**Searching silver-doped crystals for a chosen substitution energy**

Our goal is a substitution energy of 2.71 eV, within 0.10 eV, among 9 silver-doped crystals. We compute the substitution energy of one candidate after another with r2SCAN in the unnamed code.

We already know the distance to the site's neighbours of each candidate from previous calculations. The values are as follows.

\begin{tabular}{lrrr}
\hline
candidate & crystal structure & defect & mean distance to neighbours (Å) \\
\hline
AlCuSiSe4 & Ama2 & Ag-doped, cell of 42 atoms & 2.59 \\
MgGeO3 & R-3 & Ag-doped, cell of 40 atoms & 2.24 \\
Zn2HgTe2Se & Cm & Ag-doped, +4.5\% biaxial strain in the (10-10) plane, cell of 24 atoms & 2.70 \\
NiB & Cmcm & Ag-doped, cell of 24 atoms & 2.30 \\
CdHg4Te5 & I-4m2 & Ag-doped, cell of 30 atoms & 2.77 \\
ThPd & Pnma & Ag-doped, cell of 32 atoms & 3.09 \\
ZnS & zinc blende & Ag-doped, cell of 54 atoms & 2.47 \\
BiFeO3 & R3c & Ag-doped, cell of 30 atoms & 2.53 \\
Ni3PtSi4 & Pm & Ag-doped, cell of 32 atoms & 2.60 \\
\hline
\end{tabular}

The choice follows a trend seen in earlier results for silver-doped crystals. Those with a larger distance to the site's neighbours mostly have a lower substitution energy.

For Ag-doped Zn2HgTe2Se, our first candidate, the substitution energy is 0.67 eV. The value is too low. Next comes Ag-doped ZnS, whose distance to the site's neighbours of 2.47 Å is smaller, and it gives 2.69 eV. This is the crystal we are looking for, so the search stops here.